To find the pressure at which HfTiSiSnO8 (I-4m2) has a volume per atom of 10.787 Å³ (within 0.040 Å³), I ran a series of PBEsol calculations with the unnamed code. The choice is restricted to 0, 4, 8, 12 and 16 GPa, since those are the only settings at which runs can be made.

The search begins at 0 GPa, which gives 11.329 Å³. Because pressure lowers the volume per atom, a result that is too high points toward 4 GPa. Running that setting gives 11.126 Å³.

From a straight line through the last two runs, the target should be met at around 10.7 GPa. The closest setting is 12 GPa, and it gives 10.769 Å³. That falls within the tolerance, so no further runs are needed.

Here is the full list of runs, in the same order as I went through them above.

```json
[
  {"pressure (GPa)": 0, "volume per atom (Å³)": 11.329},
  {"pressure (GPa)": 4, "volume per atom (Å³)": 11.126},
  {"pressure (GPa)": 12, "volume per atom (Å³)": 10.769}
]
```